Among 14 crystals of two elements, we look for one with a band gap of 3.8 eV, within 0.1 eV. The band gap is calculated with B3LYP in VASP for one candidate after another. The crystal structures used here had been relaxed beforehand with PBE+D3(BJ).

The following table gives the mean atomic mass of all candidates, known before the search begins.

| candidate | structure | mean atomic mass (u) |
|---|---|---|
| As2O3 | P2_1/c | 39.57 |
| MgTe | rock salt | 75.95 |
| Bi2Te3 | R-3m | 160.15 |
| GeS2 | Ibam | 45.58 |
| GeSe2 | Ibam | 76.86 |
| SnS2 | CdI2 type | 60.94 |
| Bi2Se3 | R-3m | 130.97 |
| Sb2O3 | P2_1/c | 58.30 |
| SeS11 | C2 | 35.97 |
| AuBr | I4_1/amd | 138.44 |
| SiS2 | P2_1/c | 30.74 |
| NiCl2 | R-3m | 43.20 |
| InSe | R3m | 96.90 |
| SeS | P2 | 55.52 |

To choose the next candidate, we use a trend seen in earlier results for crystals of two elements: where the mean atomic mass is higher, the band gap is mostly smaller.

The search opens with As2O3. Its band gap is 5.4 eV. The value lies above the target. Moving to a higher mean atomic mass, we calculate InSe, whose mean atomic mass is 96.90 u, and get 1.3 eV. Joining the last two results by a straight line, we expect the target at a mean atomic mass near 61.94 u. The closest remaining candidate is SnS2 (60.94 u), which gives 2.4 eV. Since we are below the target, we choose a crystal with a lower mean atomic mass. GeS2, at 45.58 u, gives 3.2 eV. The value lies below the target. Moving to a lower mean atomic mass, we calculate NiCl2, whose mean atomic mass is 43.20 u, and get 3.9 eV. This value is within the tolerance, so this crystal is the one we wanted.